We want to find the share of Al replaced by In that brings the density of Al2PN (R3m) to 2.731 g/cm³, with a tolerance of 0.100 g/cm³, using SevenNet-l3i5 calculations in SevenNet. In this exercise the calculations can be carried out only at the settings 0, 25, 62.5, 75 and 100 %, so the answer must be chosen from among these values.

A first calculation at 100 % yields 5.549 g/cm³. The value from the first run, made at an extreme setting, is too high. Because no setting lies further out on that side, the search must turn toward the others, and the next run, with 75 %, gives 5.002 g/cm³. We are closer but not yet there, so we continue in the same direction to 62.5 %, where we find 4.670 g/cm³. Since the last step helped but fell short, we go on to 25 %, which gives 3.652 g/cm³. The value moved the right way, though not far enough. A run further on, at 0 %, gives 2.780 g/cm³. This is within the tolerance of the target, so the search ends here.